There are 14 crystals of the CsCl type that contain silicon to choose from. We want one whose formation energy is -0.55 eV/atom, to within 0.04 eV/atom. The formation energy is calculated for each candidate in turn, with VASP 6.6.1 at the PBEsol level.

The volume per atom of every candidate is already known from earlier calculations. Here they are.

| candidate | volume per atom (Å³) |
|---|---|
| RuSi | 12.329 |
| WSi | 13.944 |
| MnSi | 10.595 |
| NiSi | 11.039 |
| FeSi | 10.205 |
| PtSi | 14.125 |
| OsSi | 12.684 |
| CuSi | 13.089 |
| IrSi | 13.236 |
| SiSn | 20.575 |
| TiSi | 14.586 |
| CoSi | 10.430 |
| NaSi | 19.523 |
| SiPb | 22.833 |

For crystals of the CsCl type that contain silicon, earlier results link volume per atom and formation energy. A larger volume per atom usually means a higher formation energy. The choice follows that link. We start with NaSi. The result is 0.46 eV/atom. The result is above the target. The next candidate should have a smaller volume per atom. We take CoSi, whose volume per atom is 10.430 Å³, and get -0.53 eV/atom. The result is close enough to the target. So this crystal is the one we wanted.